Target: a lattice parameter a of 5.2636 Å for CaH2 (fluorite), tolerance 0.0070 Å. Variable: pressure. Calculations: PBEsol in GPAW 26.7.0. The set of permitted settings is 0, 1.5, 3 and 4.5 GPa. Runs outside this set are not possible.

At 0 GPa, the first result is 5.3643 Å. Value so far: too high. Known behaviour: pressure usually shortens the lattice parameters. Next setting: 1.5 GPa, result 5.3105 Å.

A straight line through the last two runs reaches the target at about 2.8 GPa. The nearest available setting is 3 GPa, which gives 5.2625 Å. The result meets the target of 5.2636 Å within tolerance. The search ends after three runs.